Target: a volume per atom of 13.49 Å³ for TiTaSn2O6 (Pmm2), within 0.02 Å³. Calculations with SevenNet-l3i5 in SevenNet search over biaxial strain in the (001) plane. Only the settings -1, 0, +1 and +2 % are available for runs.

The first run, at 0 %, gives 13.32 Å³.

The current value is too low. As stretching a crystal usually gives it more volume, the search steps to +2 % and obtains 13.67 Å³.

The last two runs, joined by a straight line, point to about +1.0 %. +1 % is the closest available and gives 13.48 Å³.

The result lies within tolerance, and the search is complete after three runs.